The ionisation energy of films that contain germanium and the search for a target value

The task here is to find, among 14 films that contain germanium, a crystal whose ionisation energy is 8.213 eV within 0.200 eV. Each candidate is calculated in turn with PBE0@PBE in GPAW. The crystal structures used here had been relaxed beforehand with r2SCAN.

For each candidate, the band gap is already known from earlier calculations, and we list it below.

| candidate | crystal structure | film | band gap (eV) |
|---|---|---|---|
| SiGe5(010) | Imm2 | 6.1 Å, H-capped | 2.699 |
| SiGe(110) | zinc blende | 3.9 Å, H-capped | 3.542 |
| MgGeO2(001) | Pnma | 5.0 Å | 4.753 |
| SiGeO4(001) | P-42_1m | 16.8 Å | 3.703 |
| GeSnSeS(11-20) | R3m | 8.0 Å | 2.068 |
| ZrGeTe4(110) | Cmc2_1 | 11.6 Å | 1.623 |
| Si2Ge3Sn(010) | Imm2 | 6.1 Å, H-capped | 2.329 |
| Ge6TeSe5(010) | Cm | 5.9 Å | 2.097 |
| Ge3N4(0001) | P6_3/m | 7.7 Å | 2.799 |
| Ge2N2O(110) | Cmc2_1 | 14.8 Å | 4.332 |
| GeO2(0001) | P3_221 | 5.7 Å | 4.735 |
| CaGaGeH(11-20) | P3m1 | 4.2 Å | 1.683 |
| Al2SiGeO7(010) | Cm | 11.8 Å | 5.590 |
| Si5Ge(100) | Imm2 | 5.8 Å, H-capped | 2.860 |

We know from earlier results that, within films that contain germanium, a larger band gap usually comes with a higher ionisation energy, and we let this guide the choice.

For Ge6TeSe5(010), the first candidate, the calculation yields 5.818 eV. Since the value is too low, we choose SiGeO4(001), which has a larger band gap of 3.703 eV. The calculation yields 8.079 eV. The result agrees with the target within the tolerance, so the search ends with this crystal.